For Hf3SeS5 (single layer), I searched for the biaxial strain in its plane that sets its ionisation energy to 6.194 eV, within 0.010 eV, using PBEsol in VASP. I could only run the calculations at -0.75, 0, +0.75 and +1.5 %, so the answer has to come from those settings.

I started at +1.5 % and got 6.253 eV. At the edge of the available range, the first setting gives a value above the target. The search is thus restricted to one side. Setting +0.75 % is tried next and yields 6.191 eV. Since this is within the tolerance, there was no need for another run.